# Searching crystals of space group P6/mmm for a given transverse speed of sound

We are looking among 9 crystals of space group P6/mmm for one with a transverse speed of sound of 2.44 km/s, give or take 0.06 km/s. Each candidate is calculated separately with MACE-MPA-0 in MACE. Here is the mean atomic mass of every candidate, which we know beforehand.

| candidate | mean atomic mass (u) |
|---|---|
| MgCo6Si6 | 42.03 |
| CoAgRu2 | 92.24 |
| NbCo6Si6 | 47.31 |
| HfCo3P2 | 69.54 |
| ScFe5 | 54.03 |
| In2Ni3Sn | 87.40 |
| TiCu2 | 58.32 |
| VCo6Si6 | 44.08 |
| YMn6Si4Ge2 | 52.01 |

In earlier results for crystals of space group P6/mmm, the transverse speed of sound was mostly lower where the mean atomic mass was higher. This tells us which candidate to try next. We start with MgCo6Si6: 3.95 km/s. Above the target, so a higher mean atomic mass is next: CoAgRu2 with 92.24 u. Result: 2.30 km/s. From the last two results, a straight line gives a mean atomic mass of about 87.98 u. Closest among the rest is In2Ni3Sn at 87.40 u, which gives 2.47 km/s. This is the crystal we were after, found after three runs.